# A crystal with the target ionisation energy among films that contain zirconium

Which of these 9 films that contain zirconium has an ionisation energy of 7.729 eV, within 0.200 eV? I answered this with LDA calculations in GPAW 26.7.0, one candidate after another. The geometries come from an earlier relaxation with r2SCAN. For reference, here is the band gap of every candidate from earlier calculations.

| candidate | crystal structure | film | band gap (eV) |
|---|---|---|---|
| ZrO2(100) | P4_2/mnm | 9.7 Å | 3.85 |
| ZrGeO4(001) | I4_1/a | 5.3 Å | 3.51 |
| Sr2ZrTiO6(100) | I4/m | 11.2 Å | 2.85 |
| ZrSnS4(110) | Imma | 7.7 Å | 0.81 |
| ZrBN2Cl(100) | I-4m2 | 7.8 Å | 2.29 |
| ZrHfC2(10-10) | R-3m | 3.8 Å | 0.28 |
| ZrSiC2(11-20) | R3m | 9.9 Å | 0.71 |
| ZrSO(100) | P4/nmm | 7.2 Å | 1.78 |
| ZrHfO4(010) | Pmmn | 7.1 Å | 3.32 |

Among films that contain zirconium, a larger band gap has mostly gone with a higher ionisation energy in earlier results, so I let that guide which candidate to try.

1. My first calculation is for ZrBN2Cl(100). The result is 6.696 eV.
2. That is too low, so I take a crystal with a larger band gap: ZrHfO4(010), with 3.32 eV. It gives 6.327 eV.
3. With ZrHfO4(010) the value went the wrong way, contrary to the rule of thumb. The band gap alone does not decide it, and I go on. To bring the value up I go to a larger band gap: ZrO2(100) at 3.85 eV gives 7.824 eV.

That matches the target of 7.729 eV, so the search ends here after three runs.